Finding the biaxial strain in the (0001) plane that gives NbW3S8 (P-6m2) a chosen strain normal to the plane

The aim here is a strain normal to the plane of −0.6 % for NbW3S8 (P-6m2), to within 0.1 %, by adjusting the biaxial strain in the (0001) plane. Each trial is a calculation with PBE+D3(BJ) in VASP 6.6.1. Only the following settings can be computed: -2.4, -1.2, +1.2 and +2.4 %.

The search opens at −2.4 %, with a result of 0.7 %. The value so far is too high. Since a crystal that is stretched in a plane usually gets thinner across it, the next setting to try is −1.2 %, on the side this points to. It gives 0.3 %. A linear estimate from the last two runs puts the target near +1.5 %. The nearest setting we can use is +1.2 %, and it yields −0.3 %. The last two points, joined by a straight line, suggest about +2.4 %. So the next run is at +2.4 %, the nearest setting, with a result of −0.6 %. The value now falls within the accepted range around the target, so the search is complete after four runs.